**Finding the share of I replaced by Br at which ThPbI6 (P-31c) has a given band gap**

Exercise: at which share of I replaced by Br does the band gap of ThPbI6 (P-31c) reach 2.76 eV, within 0.04 eV? We answer this with calculations using r2SCAN in the unnamed code. The allowed settings are 0, 16.7, 66.7, 91.7 and 100 %. We cannot run a calculation at any other setting.

We start at 16.7 %. The result is 2.83 eV. The value is above the target. We do not yet know the direction. A second run at 91.7 % gives 3.47 eV. The direction was wrong. A run on the other side, at 0 %, gives 2.74 eV. The result lies within the tolerance. We are done after three runs.

The next table sums up every run described above. The order is the order of the runs.

```
share replaced (%)  band gap (eV)
16.7                         2.83
91.7                         3.47
0                            2.74
```